We want to find the share of Ti replaced by Hf that brings the density of TiB2 (P6/mmm) to 10.1 g/cm³, give or take 0.3 g/cm³, using LDA in Quantum ESPRESSO. Runs can be done at 0, 25, 50, 75 and 100 %, but not at any setting in between or beyond.

Our starting point is 50 %, which gives 8.4 g/cm³. Since the result is too low and the direction is not yet known, we make a second run at 100 %. The result is 11.6 g/cm³. A straight line through the last two runs reaches the target at about 77 %. The nearest available setting is 75 %, which gives 10.0 g/cm³. This lies within the tolerance, and we stop here after three runs.